# Finding the pressure that gives GaBSbAs (R3m) a target Fermi velocity

This search asks at which pressure the Fermi velocity of GaBSbAs (R3m) reaches 9.37 ×10⁵ m/s, within 0.02 ×10⁵ m/s. LDA calculations in VASP 6.6.1 answer it. For this question, the data set offers runs at 0, 2.5, 5 and 7.5 GPa and nowhere else.

A first run at 0 GPa returns 8.96 ×10⁵ m/s. A value that is too low at the outermost setting leaves only one direction open. The search therefore tries 5 GPa next and obtains 9.23 ×10⁵ m/s.

A linear estimate from the last two runs puts the target near 7.6 GPa. We run at 7.5 GPa, the closest setting available, and obtain 9.36 ×10⁵ m/s. The target, 9.37 ×10⁵ m/s, is reached within the tolerance, and the search stops.